Using PBE+D3 in Quantum ESPRESSO 7.5, we calculated the minimum direct gap for one candidate at a time in order to find which of 8 crystals that contain boron reaches 0.77 eV within 0.09 eV. Prior calculations have established the volume per atom of all the candidates, and we summarise them as follows.

| candidate | volume per atom (Å³) |
|---|---|
| BN (zinc blende) | 5.90 |
| B4P3N (P-43m) | 10.08 |
| GaBPN (P-6m2) | 15.63 |
| InBN2 (P-4m2) | 10.02 |
| BC2N (Pmm2) | 5.88 |
| AlB3N4 (Pmm2) | 10.37 |
| AlB3As4 (Pmm2) | 20.16 |
| AlB3P4 (Pmm2) | 17.98 |

Earlier data for crystals that contain boron suggest that the volume per atom and the minimum direct gap vary in opposite directions: where the volume per atom is larger, the minimum direct gap is mostly smaller. The choice of candidates followed this pattern.

1. The search started with BC2N, yielding 1.92 eV.
2. To lower the value, a candidate with a larger volume per atom was selected. B4P3N, with 10.08 Å³, gave 0.59 eV.
3. Fitting a straight line to the last two results suggests a volume per atom of roughly 9.51 Å³. InBN2, at 10.02 Å³, is the closest of the candidates left and gave 0.74 eV.

This crystal thus satisfies the target of 0.77 eV and concludes the search.